**The band gap of ZnCd3Te2Se2 (Cm) as a function of thickness of a film with (010) faces**

For ZnCd3Te2Se2 (Cm), the task is to locate the thickness of a film with (010) faces that gives a band gap of 1.97 eV, with a tolerance of 0.04 eV. The runs are done with PBE in VASP. We cannot choose the setting freely, because runs are possible only at 4.4, 6.6, 8.9 and 11.1 Å.

At 8.9 Å, the starting point, the result is 1.41 eV. The result is too low, but from one point we cannot yet see the direction. A second run at 11.1 Å gives 1.26 eV. That step went in the wrong direction. A run on the other side, at 6.6 Å, yields 1.49 eV. We continue in the same direction to 4.4 Å, since the last step did not go far enough, and obtain 1.99 eV. The search ends here after four runs. At 4.4 Å the value is 1.99 eV, which meets the target.